# Data for crystals that contain silicon: locating a given Fermi velocity

Which of 12 crystals that contain silicon has a Fermi velocity of 6.003 ×10⁵ m/s, within 0.400 ×10⁵ m/s? To answer this, the Fermi velocity is calculated for one candidate at a time with r2SCAN in GPAW. Each structure had first been relaxed with LDA.

The table below gives the known mean atomic mass of each candidate.

```
candidate              mean atomic mass (u)
Si2GeC (R3m)                          35.20
RuSi2 (fluorite)                      52.41
GaSi (rock salt)                      48.90
NiSi2 (fluorite)                      38.29
GaSi (CsCl type)                      48.90
TaNiSi (half-Heusler)                 89.24
GaSi (I-4m2)                          48.90
NbSi2 (I4/mmm)                        49.69
NiMoSi (half-Heusler)                 60.91
GaSi (NiAs type)                      48.90
GaSi (zinc blende)                    48.90
CoSi2 (fluorite)                      38.37
```

For crystals that contain silicon, previous results indicate that the mean atomic mass and the Fermi velocity tend to move in opposite directions, a higher mean atomic mass mostly accompanying a lower Fermi velocity. The next candidate is chosen with this in mind.

For GaSi (I-4m2), the first candidate, the Fermi velocity comes out at 12.523 ×10⁵ m/s.

The value is too high. A crystal with a higher mean atomic mass is taken next, NiMoSi (60.91 u), and gives 1.965 ×10⁵ m/s.

The last two results, taken on a straight line, point to a mean atomic mass of about 56.32 u. Of those still untried, RuSi2 (52.41 u) lies closest, and it gives 6.223 ×10⁵ m/s.

The crystal sought has therefore been found, after three runs.